We looked for a crystal among 15 crystals of space group Cmcm whose volume per atom is 18.5 Å³, within 0.8 Å³, calculating one candidate at a time using LDA in SIESTA.

We already know the mean atomic mass for all candidates, as shown below.

\begin{tabular}{lr}
\hline
candidate & mean atomic mass (u) \\
\hline
BaZnSO & 62.7 \\
Ge3Sn & 84.1 \\
InI & 120.9 \\
ZrSn2 & 109.5 \\
CaSn & 79.4 \\
Sc3Fe2Si3 & 41.4 \\
CoSnH3 & 36.1 \\
CaSi & 34.1 \\
MgS & 28.2 \\
CaGe & 56.4 \\
VGa & 60.3 \\
PbTe & 167.4 \\
ZrSi2 & 49.1 \\
Ge2Te & 91.0 \\
CuBiSCl2 & 75.1 \\
\hline
\end{tabular}

For crystals of space group Cmcm, previous calculations suggest a simple rule: where the mean atomic mass is higher, the volume per atom is mostly larger. The next candidate is picked accordingly.

A first calculation for CaGe yields a volume per atom of 23.1 Å³. Too high, so we looked for a lower mean atomic mass. The choice is MgS, whose mean atomic mass is 28.2 u, and the result is 18.9 Å³. The search is finished: this is the crystal that was sought, found after two runs.